### Finding a crystal with a set maximum gap near the Fermi level among point defects in crystals that contain nitrogen

Which of 10 point defects in crystals that contain nitrogen has a maximum gap near the Fermi level of 3.6 eV, within 0.1 eV? Candidates are calculated one at a time, using r2SCAN in the unnamed code.

Known values of the distance to the site's neighbours, from earlier calculations, are as follows:

| candidate | crystal structure | defect | mean distance to neighbours (Å) |
|---|---|---|---|
| Si2Ge3SnN8 | Pm | S-doped, cell of 28 atoms | 2.2866 |
| BN | wurtzite | Ni-doped, cell of 72 atoms | 1.7919 |
| CsCSN | Pnma | 12.5% Sb | 2.0770 |
| GaN | zinc blende | Cl-doped, cell of 32 atoms | 2.4650 |
| Ca2Mg4AsN3 | Cm | Zn-doped, cell of 30 atoms | 2.4521 |
| SiN2 | Pa-3 | Rh-doped, cell of 48 atoms | 1.9958 |
| YN | rock salt | As-doped, cell of 54 atoms | 2.6380 |
| Al2GaInN4 | Cm | S-doped, cell of 32 atoms | 2.2913 |
| Si3N4 | P6_3/m | C-doped, cell of 42 atoms | 1.8097 |
| Si3GeSn2N8 | Pm | Sb-doped, cell of 28 atoms | 2.0319 |

Among point defects in crystals that contain nitrogen, a larger distance to the site's neighbours mostly goes with a smaller maximum gap near the Fermi level. Earlier results show this. The choice of candidate follows it.

CsCSN with 12.5% Sb is calculated first. It gives 2.5 eV. Too low. Ni-doped BN, with a smaller distance to the site's neighbours of 1.7919 Å, comes next. It yields 3.6 eV. The result matches 3.6 eV. This crystal is the answer.